Here the search runs over crystals, not settings: 13 crystals that contain aluminium, each calculated in turn with mBJ in VASP 6.6.1, until one has a minimum direct gap of 1.54 eV within 0.10 eV. The structures used here come from an earlier relaxation with PBEsol, a different method.

The mean atomic mass of every candidate is already known:

```
candidate    structure  mean atomic mass (u)
Al2AsP          Pmn2_1                    40
AlGa3In2As6         Cm                    76
Al4C3             R-3m                    21
AlIn3N4          P-43m                    53
Al2SiSnO6           R3                    30
AlGaO3            R-3c                    29
Al5As2P3           R3m                    38
Al3InAs2P2        Pmm2                    51
Al2GaAs2P         P3m1                    51
CaZrAl2O6          R32                    28
AlGaIn3As5          Cm                    82
ScAlCu2O4         P2/m                    33
Sc2AlGa3PN5         P3                    36
```

We can use a trend from earlier results: in crystals that contain aluminium, a higher mean atomic mass usually comes with a smaller minimum direct gap.

Starting with CaZrAl2O6, we get a minimum direct gap of 4.59 eV. That is too high, so the next crystal should have a higher mean atomic mass: AlGa3In2As6, with 76 u. It gives 1.18 eV. This lies below the target. A crystal with a lower mean atomic mass comes next, namely Al3InAs2P2 (51 u), and the result is 2.06 eV. Too high. We pick a crystal with a higher mean atomic mass, AlIn3N4 (53 u), and get 1.48 eV. This crystal meets the target within the tolerance, and the search ends after four runs.